# Searching sheets that contain molybdenum for a given ionisation energy

The aim is to find, among 11 sheets that contain molybdenum, one with an ionisation energy of 8.5 eV (tolerance 0.1 eV). Each candidate is calculated in turn with PBEsol in VASP. Known mean nearest-neighbour distances from earlier calculations, per candidate:

```
candidate,mean nearest-neighbour distance (Å)
WMoTeSe3,2.5510
MoGeTe3,2.6030
W2MoTe2Se2S2,2.4883
WMoTe2Se2,2.5823
W2MoO6,2.0289
MoO3,1.7614
MoTe4Br,2.7512
W2MoSe2S4,2.4216
MoCl3,2.3819
W2MoTe4Se2,2.6250
MoS3,2.1887
```

For sheets that contain molybdenum, previous results show a trend: larger mean nearest-neighbour distance, mostly lower ionisation energy. The choice of candidates follows it. The first run, for W2MoSe2S4, gives 5.6 eV. Below target, so the next candidate has a smaller mean nearest-neighbour distance: MoO3 at 1.7614 Å. It gives 8.5 eV. This crystal meets the target within the tolerance. Total: two runs.